We look for a crystal with a work function of 5.99 eV, allowing 0.06 eV, among 13 sheets that contain tungsten. One candidate at a time is calculated with PBEsol in the unnamed code. Earlier calculations give the mean nearest-neighbour distance for every candidate, as listed below.

| candidate | mean nearest-neighbour distance (Å) |
|---|---|
| TaW2Se3S3 | 2.4436 |
| Ta4WS10 | 2.4396 |
| Ti2W2MoS10 | 2.3900 |
| ReWS4 | 2.3816 |
| Nb2W2MoS10 | 2.4040 |
| ReW2MoSe8 | 2.5130 |
| ZrW2MoSe8 | 2.5395 |
| NbWSe4 | 2.5358 |
| VWS4 | 2.3483 |
| NbWS4 | 2.4103 |
| Ta2W2MoS10 | 2.4064 |
| VWSe4 | 2.4848 |
| VWTe4 | 2.6699 |

Within sheets that contain tungsten, the work function has mostly been smaller where the mean nearest-neighbour distance is larger, according to earlier results. This rule, limited to sheets that contain tungsten, steers the choice of candidates.

We begin with Ta4WS10. Its work function comes out as 5.89 eV.

That is too low, so the next candidate has a smaller mean nearest-neighbour distance: NbWS4, with 2.4103 Å. It gives 5.94 eV.

This crystal meets the target of 5.99 eV, and the search stops after two runs.